**Biaxial strain in the (0001) plane as a means to set the minimum optical phonon frequency of Cd2SeS (P-6m2)**

For Cd2SeS (P-6m2), the minimum optical phonon frequency is to reach 53.66 cm⁻¹, within 0.90 cm⁻¹. The biaxial strain in the (0001) plane needed for this is found with r2SCAN calculations in GPAW. Runs are available only at -1.2, 0, +1.2 and +2.4 %.

The first setting is 0 %. It gives 56.52 cm⁻¹. This is too high. One run does not show which way to go. So a second run is made at +2.4 %. It gives 47.11 cm⁻¹. A straight line through the last two points crosses the target at about +0.7 %. The run at +1.2 %, the nearest setting, gives 51.87 cm⁻¹. Neither 0 % nor +1.2 % reaches 53.66 cm⁻¹ within the tolerance, though the target lies between their results. These two settings are neighbours, so no setting fits. Of the two, +1.2 % is closer, with 51.87 cm⁻¹. A straight line through both results meets the target near +0.7 %.